Using ABINIT 10.8.3 at the PW91 level, I search for the biaxial strain in the (001) plane that brings the band gap of Si2N2O (Cmc2_1) to 5.5 eV, with a tolerance of 0.1 eV. All structures were relaxed with PBEsol prior to the calculations reported here. For this question I was limited to -3, -2, -1 and 0 %.

At 0 %, the first calculation yields 5.0 eV. My first result, obtained at one limit of the settings, was below the target. With only one direction left to explore, I ran -2 % next and obtained 5.3 eV. Drawing a straight line through the two most recent results, I place the target at about -3.3 %. The calculation at -3 %, the closest setting available, yields 5.5 eV. This matches the target of 5.5 eV within the tolerance, so I stopped the search after three runs.